This brief seeks the pressure that brings the mean nearest-neighbour distance of Mg3H4Se5 (P-3m1) to 1.870 Å within 0.002 Å, using PBE+D3(BJ) in GPAW. Runs can be performed only at 0, 2, 4 and 6 GPa.

The first run, at 0 GPa, gives 1.891 Å. So far the value is too high. It is known that pressure usually brings the atoms closer together. Accordingly, 2 GPa is tried next and gives 1.879 Å. A straight line through the last two runs reaches the target at about 3.5 GPa. The nearest available setting is 4 GPa, which gives 1.869 Å. That is close enough to 1.870 Å, and the search finishes here.